Among 11 crystals that contain zinc, I searched for the one whose formation energy is −0.78 eV/atom, with a tolerance of 0.03 eV/atom. I calculated the formation energy for each candidate in turn using r2SCAN in the unnamed plane-wave code. For every candidate the mean atomic mass was known beforehand, as shown in the table.

| candidate | structure | mean atomic mass (u) |
|---|---|---|
| Zn2Cd3Se2S3 | R3m | 72.21 |
| ZnAl2Te4 | P-42m | 89.96 |
| TaZn2 | cubic Laves | 103.90 |
| MgZn4HgSe2S4 | Cm | 64.38 |
| Mg2ZnSi3N6 | Cm | 23.52 |
| Zn2CdHgS4 | R3m | 71.50 |
| TiZnAg2 | Heusler | 82.25 |
| ZnSiP2 | Ama2 | 38.85 |
| ZnAg2SiSe4 | I-4 | 78.14 |
| MgZn4O5 | C2/m | 36.58 |
| K2ZnPbAs2 | P-6m2 | 83.44 |

I chose the next candidate based on earlier results for crystals that contain zinc, where a higher mean atomic mass usually comes with a higher formation energy.

I started with ZnAg2SiSe4, which gave −0.47 eV/atom. This was too high, so I chose a crystal with a lower mean atomic mass next: MgZn4HgSe2S4, whose mean atomic mass is 64.38 u. It gave −0.91 eV/atom. A straight line through the last two results puts the target at a mean atomic mass of about 68.45 u. Of the candidates left, Zn2CdHgS4 (71.50 u) comes nearest, and it gave −0.72 eV/atom. In the end, the search gave no crystal in the range I needed. My results and the search rule placed the wanted mean atomic mass between 64.38 u and 71.50 u, and none of the candidates still open to me has a value there. The nearest result I obtained belongs to Zn2CdHgS4, with −0.72 eV/atom.